Runs with PBEsol in Quantum ESPRESSO are used to pin down the pressure at which the mean nearest-neighbour distance of AlMoN2 (P-3m1) equals 2.0407 Å, to within 0.0007 Å. Only 0, 1.5, 3 and 6 GPa are on offer as run settings.

First run at 1.5 GPa: 2.0502 Å. 3 GPa was chosen next because pressure usually brings the atoms closer together and the last value was too high. It comes out at 2.0469 Å. By a linear estimate the target sits at about 5.8 GPa, so the next run is at the nearest available setting, 6 GPa. Result: 2.0405 Å. That is near enough to 2.0407 Å. Search finished after three runs.